**Selection of a crystal with a target elastic constant C11 from crystals of space group Pm-3m that contain nitrogen**

An elastic constant C11 of 473.9 GPa, within 10.0 GPa, is the target of this search among 12 crystals of space group Pm-3m that contain nitrogen. For each candidate, the elastic constant C11 is obtained from a separate PET-MAD-S 1.6 calculation in UPET 0.3.1. Earlier calculations provide the formation energy for each candidate. These values are collected below.

| candidate | formation energy (eV/atom) |
|---|---|
| In4CN3 | 0.42 |
| Hf3CdN4 | −1.36 |
| Zr4C3N | −1.33 |
| Y3CdN | −1.03 |
| Nb4C3N | −0.80 |
| Hf4C3N | −1.38 |
| ZrHf3N4 | −1.93 |
| Ti4C3N | −1.31 |
| La3ScN | −0.57 |
| V4N | −0.50 |
| Hf3CuN4 | −1.47 |
| Hf4CN3 | −1.76 |

In earlier results for crystals of space group Pm-3m that contain nitrogen, the elastic constant C11 is mostly lower when the formation energy is higher. The selection of candidates is based on this. The search starts with Y3CdN, which gives 163.4 GPa. A lower formation energy is sought in the next candidate because the last result lies below the target. This leads to ZrHf3N4, with −1.93 eV/atom, which gives 520.1 GPa. From the last two results, a linear estimate points to a formation energy of roughly −1.81 eV/atom. Among those left, Hf4CN3 is closest with −1.76 eV/atom. It returns 552.0 GPa. The result for Hf4CN3 moved away from the target, contrary to the rule of thumb, which shows that the formation energy is not the only factor. The search is continued. A higher formation energy is sought in the next candidate because the last result lies above the target. This leads to Hf4C3N, with −1.38 eV/atom, which gives 517.4 GPa. The last result exceeds the target. A candidate with a higher formation energy is therefore calculated: Zr4C3N (−1.33 eV/atom), which yields 471.4 GPa. Since 471.4 GPa, obtained for Zr4C3N, is within the accepted tolerance, Zr4C3N is taken as the result of the search.